Matching a required ionisation energy within a set of films with (100) faces that contain oxygen

Our goal is a crystal with an ionisation energy of 6.04 eV, allowing 0.10 eV either way. There are 13 films with (100) faces that contain oxygen to choose from, and each calculation, done with PBEsol in VASP, covers one of them.

Here is the mean nearest-neighbour distance of each candidate, taken from earlier calculations.

| candidate | crystal structure | film | mean nearest-neighbour distance (Å) |
|---|---|---|---|
| HfSiO4(100) | P4/nbm | 7.5 Å | 1.742 |
| SrLaGaO4(100) | I4mm | 9.6 Å | 2.094 |
| TiO2(100) | – | 12 Å, O at the surface | 1.845 |
| In2O3(100) | Pbcn | 12.0 Å | 2.119 |
| ZnO(100) | P4_2/mnm | 11.1 Å | 1.905 |
| Bi2O3(100) | P2_1/c | 10.8 Å | 2.166 |
| MgTaNbO6(100) | P-42_1m | 7.1 Å | 1.909 |
| Sr2MgWO6(100) | I4/m | 8.3 Å | 1.985 |
| Mg3ZnCd2O6(100) | – | 13 Å, Cd at the surface | 2.102 |
| MgZn5O6(100) | C2 | 4.8 Å | 1.885 |
| SnSiO4(100) | Pmn2_1 | 7.4 Å | 1.825 |
| BaSrHf2O6(100) | I-42m | 5.8 Å | 2.091 |
| ErTaO4(100) | I-4m2 | 4.0 Å | 1.955 |

This trend holds for films with (100) faces that contain oxygen in earlier results: a larger mean nearest-neighbour distance mostly comes with a lower ionisation energy. It helps us decide which candidate to try. Starting with ZnO(100), we get 5.72 eV. This is too low, so a crystal with a smaller mean nearest-neighbour distance is chosen next: MgZn5O6(100), with a mean nearest-neighbour distance of 1.885 Å. It gives 6.01 eV. The result is close enough, so the search can stop here with this crystal.